The question is this. At which pressure does the volume per atom of BiSbTe2Se (C2) reach 28.260 Å³, within 0.100 Å³? Calculations with PET-OMAD-S in UPET 0.3.1 will answer it. Runs are possible at 0, 1, 2 and 3 GPa, and at no other setting.

We begin at 0 GPa. The result is 30.178 Å³. The current value is too high. We recall that pressure lowers the volume per atom. This points to 2 GPa as the next setting, and the calculation gives 28.190 Å³. This is within the tolerance. No further run is needed.